The question here is which biaxial strain in the (100) plane gives Ba2HfTiO6 (P4/mmm) a strain normal to the plane of −0.937 %, within 0.200 %. I calculated it with LDA in VASP 6.6.1. Runs are possible at -3, -1.5, +1.5 and +3 % and at no other settings.

At −1.5 % the result is 0.991 %. The result so far is too high. Since a crystal that is stretched in a plane usually gets thinner across it, I moved to +1.5 %, which gives −0.944 %. This meets the target of −0.937 % within the tolerance, and I stopped after two runs. If I interpolate between runs, the setting for exactly −0.937 % is about +1.49 %.